Matching a target density within a set of crystals of space group R-3 that contain oxygen

Among 13 crystals of space group R-3 that contain oxygen, one with a density of 3.968 g/cm³ ± 0.200 g/cm³ is sought. Each candidate is calculated in turn, using MACE-MPA-0 in MACE 0.3.16.

For each candidate the mean atomic mass is known in advance:

```
candidate    mean atomic mass (u)
RbSn2P3O12                   33.8
CaLa2CrO6                    46.6
CaMgC2O6                     18.4
RbSn2Sb3O12                  48.9
Li8TiO6                      13.3
In6WO12                      56.0
LaY3O6                       50.2
Ba2InSbO6                    60.7
Ba2LaTaO6                    69.1
ZrMnB2O6                     26.4
RbSn2As3O12                  41.1
Sc2AlBiO6                    42.2
TaAg2AsO6                    56.8
```

Guide for the choice: in earlier results on crystals of space group R-3 that contain oxygen, those with a higher mean atomic mass mostly had a higher density.

1. Candidate 1, In6WO12: density 7.228 g/cm³.
2. Too high. Next is ZrMnB2O6, with the lower mean atomic mass of 26.4 u, giving 4.008 g/cm³.

This crystal is the one sought. Search complete.